A series of PBEsol calculations in VASP 6.6.1 was undertaken to establish the biaxial strain in the (100) plane at which the mean nearest-neighbour distance of GaAlN2 (Cm) lies within 0.0020 Å of 1.8979 Å. The runs are restricted to -2, -1, 0, +1 and +2 %, and no other settings are available.

The initial run was made at 0 % and produced 1.9053 Å. The value obtained so far is too high. Since stretching a crystal usually moves its atoms apart, the next run was made at -1 %, which gives 1.8970 Å. The search is therefore complete, having required two runs in total.